### Screening sheets that contain tellurium for a chosen effective electron mass

Among 14 sheets that contain tellurium, we seek one whose effective electron mass is 0.21 mₑ, to within 0.02 mₑ. Each candidate is calculated in turn with r2SCAN+D3(BJ), using VASP.

Earlier calculations provide the band gap for every candidate. These values are collected below.

\begin{tabular}{lrr}
\hline
candidate & form & band gap (eV) \\
\hline
Sb2Te3 & single layer & 0.9 \\
Mo2TeSe2S & single layer & 1.5 \\
In4Te2SeS & single layer & 1.4 \\
Sb4Te5Se & single layer & 0.8 \\
BiSb5Te9 & 2 layers & 0.7 \\
BiSb3Te4Se2 & single layer & 0.9 \\
MoTeS & single layer & 1.1 \\
BiTeCl & 2 layers & 1.3 \\
CdMoTeO6 & 2 layers & 3.5 \\
Sb6Te4Se4S & single layer & 0.9 \\
Bi3SbTe3Se3 & single layer & 1.1 \\
CrGeTe3 & 2 layers & 0.6 \\
WMoTeSe3 & single layer & 1.4 \\
Ga2TeS & single layer & 1.4 \\
\hline
\end{tabular}

The choice is guided by a tendency seen in earlier results for sheets that contain tellurium: a larger band gap mostly goes with a larger effective electron mass.

1. We begin with BiTeCl, for which the calculation gives 0.18 mₑ.
2. Too low a value calls for a larger band gap. The next candidate is In4Te2SeS, at 1.4 eV, and it yields 0.22 mₑ.

This crystal is therefore the one sought, and the search ends here.